For Al4C3 (R-3m), the pressure is adjusted until the lattice parameter c comes to 24.26 Å, within 0.03 Å. The lattice parameter c is calculated with r2SCAN in VASP. Runs are available only at 0, 4, 8, 12 and 16 GPa.

The first setting is 8 GPa. It gives 24.56 Å. The last result was too high. The next setting was chosen on the side indicated by a known effect. That effect is that pressure usually shortens the lattice parameters. With 12 GPa, the value is 24.39 Å.

A straight line through the last two runs reaches the target at about 15.1 GPa. The nearest available setting is 16 GPa. It gives 24.24 Å. This value lies close enough to the target of 24.26 Å. The search is complete.

Below is a table of all runs from this description, listed in order of execution.

<table>
<tr><th>pressure (GPa)</th><th>c (Å)</th></tr>
<tr><td>8</td><td>24.56</td></tr>
<tr><td>12</td><td>24.39</td></tr>
<tr><td>16</td><td>24.24</td></tr>
</table>